**Finding the pressure at which ZnO (wurtzite) reaches a target band gap**

We search for the pressure at which the band gap of ZnO (wurtzite) equals 2.537 eV within 0.020 eV, using HSE06@PBE in GPAW. Before these calculations, all structures were relaxed with a different method, PBE. Runs can only be done at 0, 5, 10 and 20 GPa. Nothing in between is available.

At 0 GPa, the first calculation yields 2.449 eV. Run 1 was at an end of the available range. The value was too low. The search continues on the one remaining side. Setting 10 GPa gives 2.620 eV. The linear estimate from the last two runs puts the target near 5.1 GPa. We run at 5 GPa, the closest setting, and obtain 2.543 eV. The target of 2.537 eV is met within the tolerance, and the search finishes after three runs.